Finding the biaxial strain in the (100) plane for a target effective hole mass in Mo2SeS3 (C2/m)

The goal is the biaxial strain in the (100) plane at which Mo2SeS3 (C2/m) has an effective hole mass of 0.85 mₑ, to within 0.01 mₑ. Runs use PBE+D3(BJ) in VASP 6.6.1. The calculations can be run at -0.8, 0, +0.8 and +1.6 % and at no other settings.

Starting at 0 %, the result is 0.78 mₑ.

This falls short of the target. A run at -0.8 % is needed to see which way to go, and it yields 0.85 mₑ.

This is within the tolerance, so the search ends.